At which pressure does the minimum direct gap of Pb5Te2SeS2 (I4mm) reach 0.77 eV, within 0.01 eV? Calculations with HSE06 in VASP answer this. The structures come from an earlier relaxation with r2SCAN. Each candidate setting must come from this list: 0, 0.5, 1, 1.5 and 2 GPa.

Starting at 0 GPa, we get 0.94 eV. No setting lies past the first one, and that first run gives a value that is too high. The search therefore turns to the remaining side and tries 0.5 GPa, which produces 0.90 eV. Fitting a straight line to the last two runs, we expect the target at about 2.13 GPa. The run at 2 GPa, the nearest setting, returns 0.69 eV. A linear estimate places the target around 1.43 GPa. We take the nearest setting, 1.5 GPa, and obtain 0.76 eV. That is within the tolerance, so the search stops here.